### Finding the biaxial strain in the (0001) plane at which Ga3InTeSe3 (P3m1) has the desired band gap

This search concerns Ga3InTeSe3 (P3m1): which biaxial strain in the (0001) plane brings its band gap to 0.64 eV, within 0.02 eV? Each run is a calculation with PBEsol+D3(BJ) in SIESTA 5.4.2. Before these calculations, the structures were relaxed with PBE+D3(BJ), which is not the method used here. Runs can be carried out at the following settings only: -2.4, -1.6, -0.8 and 0 %.

The first run, at 0 %, gives 0.33 eV.

Since the first run was made at an extreme setting and returned a value that was too low, the search can continue in one direction only. The next run used -0.8 % and gave 0.48 eV.

From a straight line through the last two points, about -1.65 % is expected to meet the target. The nearest setting is -1.6 %, and it gives 0.65 eV.

This agrees with the target of 0.64 eV within the tolerance. The search stops.